Search for the strain along [001] under uniaxial stress that gives SrCaO4 (I422) the wanted minimum direct gap

The aim is to find the strain along [001] under uniaxial stress at which SrCaO4 (I422) has a minimum direct gap of 3.49 eV (within 0.03 eV), using r2SCAN calculations carried out with the unnamed code. Runs are restricted to -1.5, 0, +1.5 and +3 %.

A value of 3.69 eV is obtained in the first run, at 0 %.

One value that is too high does not indicate how the setting should change, so +3 % is tried next and gives 3.41 eV.

Joining the last two runs by a straight line gives an estimate of about +2.1 %, and the closest setting that can be used, +1.5 %, gives 3.56 eV.

For the neighbouring settings +1.5 % and +3 %, the results lie on either side of 3.49 eV, yet neither is close enough. The search therefore ends without a match. The nearest result, 3.56 eV, belongs to +1.5 %, and a linear estimate puts the target at about +2.2 %.